### Tuning the volume per atom of ZrSn3Se8 (P-3m1) through the strain along [1-100] under uniaxial stress

The volume per atom of ZrSn3Se8 (P-3m1) is to be brought to 25.27 Å³, within 0.02 Å³, by choosing the strain along [1-100] under uniaxial stress. Calculations use PBE+D3(BJ) in GPAW 26.7.0. Only the settings -1.5, 0, +1.5 and +3 % are available for calculation.

The first run, at 0 %, gives 25.22 Å³.

The search has so far given a value that is too low. We used the fact that stretching a crystal usually gives it more volume to choose the next setting. That setting is +3 %. The result is 25.46 Å³.

Between 0 % and +3 % the value crosses the target. At +1.5 %, within that range, the result is 25.34 Å³.

Between 0 % and +1.5 % there is no further setting to try. The results for these two settings enclose the target of 25.27 Å³. Neither is close enough to it. The best available choice is 0 %, which gives 25.22 Å³. A linear estimate puts the target at about +0.6 %.